# A search among films that contain arsenic for a chosen electron affinity

Calculations in VASP 6.6.1 with PBE give the electron affinity of one candidate at a time. The search covers 15 films that contain arsenic. The target is 3.9 eV, within 0.1 eV.

The band gap of every candidate is known from earlier calculations. Here they are.

| candidate | crystal structure | film | band gap (eV) |
|---|---|---|---|
| Al2AsP(11-20) | R3m | 13.9 Å | 0.93 |
| Ga2In2AsP3(11-20) | R3m | 8.2 Å | 1.31 |
| AlAs(110) | zinc blende | 16.2 Å | 1.03 |
| AlGaAsN(11-20) | R3m | 3.6 Å | 2.03 |
| AlGa2SbAs2(010) | Cm | 4.2 Å | 1.45 |
| AlGaIn3As3N2(010) | Cm | 3.9 Å | 1.75 |
| Ga3Sb2As(100) | Imm2 | 4.3 Å | 1.06 |
| Tl2Ag2AsCl(100) | Pmn2_1 | 4.6 Å | 1.23 |
| AlIn2As2P(11-20) | P3m1 | 4.2 Å | 1.79 |
| GaIn2As3(11-20) | P3m1 | 8.6 Å | 0.86 |
| LiBeAs(100) | P4/nmm | 7.5 Å | 1.29 |
| Al3SbAs2(100) | I-4m2 | 4.2 Å | 1.43 |
| Ga5As2P3(100) | I-4m2 | 4.0 Å | 1.73 |
| Al3AsP2(11-20) | P3m1 | 9.9 Å | 0.94 |
| AlGa2As2P(11-20) | P3m1 | 4.0 Å | 1.82 |

Earlier results for films that contain arsenic show a trend. Those with a larger band gap mostly have a smaller electron affinity. This guides the choice.

For Al3SbAs2(100), the first candidate, the calculation gives 3.7 eV.

The value is below the target. Next is LiBeAs(100), with a smaller band gap of 1.29 eV. It gives 2.8 eV.

The result for LiBeAs(100) moved away from the target. The rule of thumb failed here. Band gap is not all that counts. The search goes on. To bring the value up, I picked GaIn2As3(11-20), with a smaller band gap (0.86 eV), and got 4.1 eV.

By a straight line through the last two points, the target needs a band gap near 0.93 eV. Al2AsP(11-20) is closest, at 0.93 eV, and gives 4.5 eV.

Al2AsP(11-20) did not follow the trend. Its result lies further from the target. Clearly band gap is only part of the picture. The search goes on. Since the result is above the target, we pick Tl2Ag2AsCl(100), with a larger band gap of 1.23 eV. Result: 3.3 eV.

The linear estimate is a band gap of about 1.08 eV. Nearest among the rest is Ga3Sb2As(100), with 1.06 eV. Its result is 3.9 eV.

This is within the tolerance. It is the crystal we were looking for.